A screen of indium-doped crystals that contain selenium for a given maximum gap near the Fermi level

The aim is to find, among 8 indium-doped crystals that contain selenium, one with a maximum gap near the Fermi level of 1.660 eV (tolerance 0.050 eV). Candidates are calculated one by one using PBEsol in the unnamed plane-wave code. Previous calculations supply the distance to the site's neighbours of each candidate, shown in the table that follows.

| candidate | crystal structure | defect | mean distance to neighbours (Å) |
|---|---|---|---|
| Zn3CdSe4 | P-43m | In-doped, cell of 32 atoms | 2.6334 |
| Ge2SeS | – | In-doped, sheet, cell of 32 atoms | 2.7625 |
| ZnAlGaSe4 | I-4 | In-doped, cell of 35 atoms | 2.5878 |
| CdPbSeS | R3m | In-doped, cell of 28 atoms | 2.7160 |
| SnPb4Se5 | R-3m | In-doped, cell of 30 atoms | 2.9256 |
| Zn4SeS3 | P-43m | In-doped, cell of 32 atoms | 2.6158 |
| ZrPtSnSe6 | – | In-doped, sheet, cell of 36 atoms | 2.7503 |
| Pb2SeS | R-3m | In-doped, cell of 28 atoms | 2.8720 |

For indium-doped crystals that contain selenium, earlier results link a larger distance to the site's neighbours to a smaller maximum gap near the Fermi level in most cases, so candidates were chosen with this in mind. The search begins with In-doped CdPbSeS, whose maximum gap near the Fermi level comes out at 0.364 eV. With the result too low, the next choice is In-doped ZnAlGaSe4, which has a smaller distance to the site's neighbours (2.5878 Å). The calculation gives 1.796 eV. Taking the last two results as points on a straight line places the target at a distance to the site's neighbours near 2.6000 Å. With 2.6158 Å, In-doped Zn4SeS3 is the nearest remaining candidate. It gives 1.253 eV. The search ended without a match. On the results gathered and the rule that guided the search, the wanted crystal should have a distance to the site's neighbours between 2.5878 Å and 2.6158 Å, but none of the untried candidates falls in that range. The closest result was that of In-doped ZnAlGaSe4, at 1.796 eV.